# Band gap of Al2Ga3Sb2As3 (I-4m2) as a function of pressure

Task: find the pressure at which Al2Ga3Sb2As3 (I-4m2) has a band gap of 0.71 eV, give or take 0.01 eV. Each run uses MS2 in VASP. Before these calculations, each crystal structure had been relaxed with PBE. We can only run the calculations at 0, 1.5, 3 and 6 GPa.

To begin, we take 0 GPa. This yields 0.56 eV. The first setting was the outermost one available. Its value was too low. So the remaining choices all lie on one side. We try 3 GPa next and obtain 0.71 eV. That is close enough to 0.71 eV. The search stops after two runs.